The task is to find, among 12 crystals that contain phosphorus, one whose effective electron mass is 0.25 mₑ to within 0.03 mₑ. Each candidate is calculated in turn with PBEsol in the unnamed plane-wave code. From earlier calculations we already know the minimum direct gap of every candidate. These values are collected in the following table.

| candidate | structure | minimum direct gap (eV) |
|---|---|---|
| AlGaIn2As2P2 | Fmm2 | 0.679 |
| AlIn4As2P3 | R3m | 0.348 |
| Ga3B2P5 | R3m | 0.634 |
| Y2CuPSe2 | I-4m2 | 1.115 |
| AlIn5As2P4 | Cm | 0.601 |
| Cd2SiSnP4 | I-4 | 1.153 |
| B5SbAs3P | R3m | 1.521 |
| Cd2Si2Sb3P | C2 | 0.407 |
| Ba3Na3BiP2 | P-6 | 0.490 |
| Al4SbAsP2 | I-42m | 0.967 |
| OsP2 | Pnnm | 1.117 |
| Si3GeP4SeO | P1 | 1.090 |

Earlier calculations on crystals that contain phosphorus show that the effective electron mass mostly increases with the minimum direct gap. This rule, which we apply only to crystals that contain phosphorus, guides the choice.

1. Starting with OsP2, we find an effective electron mass of 0.75 mₑ.
2. The result is above the target. The next candidate should have a smaller minimum direct gap, so we take AlIn5As2P4 (0.601 eV) and obtain 0.05 mₑ.
3. A straight line through the last two results puts the target at a minimum direct gap of about 0.748 eV. Of the remaining crystals, AlGaIn2As2P2 comes nearest (0.679 eV), and it gives 0.07 mₑ.
4. The result is below the target. The next candidate should have a larger minimum direct gap, so we take Al4SbAsP2 (0.967 eV) and obtain 0.27 mₑ.

We have found the crystal we were looking for, which ends the search.